For Tl3AsS3 (R3m), the pressure is varied until the calculated minimum direct gap equals 1.047 eV within 0.040 eV. All runs use r2SCAN in VASP 6.6.1. Calculations are available only at the settings 0, 2, 4 and 6 GPa.

At 0 GPa, the first calculation yields 1.409 eV. First run: extreme setting, value too high. Only the settings on one side remain, so 4 GPa comes next. Result: 0.818 eV. A straight line through the last two runs reaches the target at about 2.5 GPa. The nearest available setting is 2 GPa, which gives 1.056 eV. This is close enough to the target of 1.047 eV, and the search stops.